At which strain along [111] under uniaxial stress does the density of Mo (bcc) reach 10.306 g/cm³, within 0.005 g/cm³? We answer this with PBEsol calculations in the unnamed plane-wave code. Calculations are available only at 0, +1, +2 and +3 %.

At 0 %, the initial calculation yields 10.402 g/cm³. The value obtained so far is too high. It is known that stretching a crystal usually lowers its density, so the search moves to +2 % and obtains 10.336 g/cm³. A linear estimate from the last two points places the target near +2.9 %. We run the closest setting, +3 %, and obtain 10.304 g/cm³. This lies within the tolerance, and the search ends after three runs.